### Tuning the volume per atom of TaC (rock salt): a search over biaxial strain in the (110) plane

The aim is to find the biaxial strain in the (110) plane at which the volume per atom of TaC (rock salt) reaches 10.978 Å³, to within 0.020 Å³. This is determined from calculations with PBEsol in the unnamed plane-wave code. The settings open to calculation are limited to 0, +0.75, +1.5 and +2.25 %.

A first run at +1.5 % yields 11.158 Å³. At this stage the result is too high. It is known that stretching a crystal usually gives it more volume, so the search moved to +0.75 %, which gave 11.047 Å³.

A linear estimate from the last two runs puts the target at roughly +0.28 %. The closest setting available is 0 %, and it gives 10.941 Å³. No available setting reaches 10.978 Å³ within the tolerance. The adjacent settings 0 % and +0.75 % give results on either side of it. Setting 0 % is the closer, with 10.941 Å³, and a linear estimate between the two gives about +0.26 %.

Each calculation mentioned above appears in the following table, ordered as it was run.

```
strain (%),volume per atom (Å³)
1.5,11.158
0.75,11.047
0,10.941
```